# Target formation energy within crystals of space group Cm that contain phosphorus

Which of 13 crystals of space group Cm that contain phosphorus has a formation energy of -0.275 eV/atom within 0.020 eV/atom? Formation energy is calculated one candidate at a time with LDA in CP2K 2026.2.

The candidates with their known mean atomic mass:

| candidate | mean atomic mass (u) |
|---|---|
| AlGaIn3AsP4 | 64.00 |
| AlB4PN4 | 15.72 |
| Ga5InSb3P3 | 76.80 |
| Ga3AsP2 | 57.67 |
| In7As2P3N2 | 76.75 |
| Al4Ga4P7N | 38.60 |
| Ga2In4AsP5 | 69.04 |
| AlGa3In2P6 | 54.30 |
| Al5Sb2As2P | 55.92 |
| Al5InAs2P4 | 43.62 |
| Al7As2P3N2 | 32.83 |
| AlIn4As3P2 | 77.30 |
| YAl2Ga2InP6 | 48.58 |

Earlier results for crystals of space group Cm that contain phosphorus show that a higher mean atomic mass mostly goes with a higher formation energy. This guides the choice of candidates.

1. Candidate 1 is AlB4PN4, with a formation energy of -0.892 eV/atom.
2. Since the result falls short, the next pick has a higher mean atomic mass: Ga2In4AsP5 at 69.04 u, yielding -0.271 eV/atom.

This crystal is the one looked for, and the search ends here.